Locating the pressure at which PbS (rock salt) reaches the wanted mean nearest-neighbour distance

This search fixes the pressure for which PbS (rock salt) reaches a mean nearest-neighbour distance of 2.9641 Å, give or take 0.0030 Å. Calculations: r2SCAN, VASP. The setup allows runs at 0, 1.5, 3 and 4.5 GPa and at no other settings.

At 0 GPa the calculation returns 2.9875 Å.

So far the value is too high, and pressure usually brings the atoms closer together. This points to 3 GPa as the next setting. It gives 2.9411 Å.

From the last two runs a straight line gives roughly 1.5 GPa. We take 1.5 GPa as the nearest setting. Result: 2.9632 Å.

That lies close enough to 2.9641 Å, and the search ends after three runs.